At which pressure does the density of Li2AuSn (F-43m) come to 9.45 g/cm³, within 0.10 g/cm³? I settle this with PET-OMAD-S calculations in UPET 0.3.1. The protocol allows runs at 0, 4, 8 and 16 GPa and at no other settings.

The first run, at 0 GPa, gives 8.23 g/cm³. The result so far is too low. Since pressure raises the density, I move to 8 GPa, which gives 9.09 g/cm³. The direction was right, but the step too short. At 16 GPa, further on, the result is 9.73 g/cm³. No available setting meets the tolerance. The target of 9.45 g/cm³ lies between the results for 8 GPa and 16 GPa, which are neighbouring settings, but neither result is close enough. The closer of the two is 16 GPa, at 9.73 g/cm³. A straight line between the two results reaches 9.45 g/cm³ at about 12.5 GPa.